Search among crystals of three elements for a given maximum zone-centre phonon frequency without LO shift

Which of 16 crystals of three elements has a maximum zone-centre phonon frequency without LO shift of 436 cm⁻¹, within 30 cm⁻¹? The maximum zone-centre phonon frequency without LO shift is calculated with PBEsol in SIESTA, one candidate at a time.

The bulk modulus of each candidate, known from earlier calculations:

| candidate | structure | bulk modulus (GPa) |
|---|---|---|
| MgZnO2 | P3m1 | 129.4 |
| SiGe2Pb | P-4m2 | 54.3 |
| AgInTe2 | P-4m2 | 48.2 |
| Zn4WO7 | F-43m | 162.1 |
| Na3AsSe4 | I-43m | 23.0 |
| In2SbP | P3m1 | 51.1 |
| GaInSb2 | R3m | 45.9 |
| Ti2N2O | Cmc2_1 | 92.2 |
| GaBiO3 | P6_3/mmc | 151.1 |
| Si2Ge3Sn3 | P3m1 | 59.0 |
| LiCuSb | P6_3mc | 61.8 |
| Li3NbO4 | I-42m | 63.9 |
| Li2AlPd | F-43m | 70.3 |
| TaVW2 | Pmmm | 267.8 |
| Al2PN | P-4m2 | 118.8 |
| ZnPbTe2 | R-3m | 52.7 |

Guide for crystals of three elements, from earlier results: a higher bulk modulus mostly comes with a higher maximum zone-centre phonon frequency without LO shift.

LiCuSb is run first and yields 312 cm⁻¹. Below the target. A higher bulk modulus is tried with Ti2N2O (92.2 GPa), which gives 882 cm⁻¹. A linear estimate gives a bulk modulus of about 68.4 GPa. The closest remaining candidate is Li2AlPd, at 70.3 GPa, with 448 cm⁻¹. This is the crystal that was sought, and the search ends.